Which of the crystals of space group Pnma comes closest to a target longitudinal speed of sound

The question is which of 9 crystals of space group Pnma has a longitudinal speed of sound of 4.997 km/s, within 0.100 km/s. The longitudinal speed of sound is calculated with SevenNet-l3i5 in SevenNet, one candidate at a time.

For each candidate, the mean nearest-neighbour distance is available from earlier calculations:

| candidate | mean nearest-neighbour distance (Å) |
|---|---|
| HfTaSi | 2.654 |
| CuAsO | 1.897 |
| BaSO3 | 1.792 |
| ZrSi | 2.610 |
| HfSnO3 | 2.143 |
| CoAs | 2.305 |
| MgGeO3 | 1.946 |
| Na2HIO | 1.937 |
| NbReP | 2.481 |

Going by earlier results for crystals of space group Pnma, those with a larger mean nearest-neighbour distance mostly have a higher longitudinal speed of sound. This guides which one to try.

The first candidate is NbReP, and its longitudinal speed of sound comes out as 5.508 km/s. That is too high, so a crystal with a smaller mean nearest-neighbour distance comes next: CoAs, whose mean nearest-neighbour distance is 2.305 Å. It gives 5.168 km/s. A straight line through the last two results puts the target at a mean nearest-neighbour distance of about 2.216 Å. Of those left, HfSnO3 comes nearest (2.143 Å), and it gives 4.997 km/s. With that, the search is over, since this crystal meets the target within tolerance.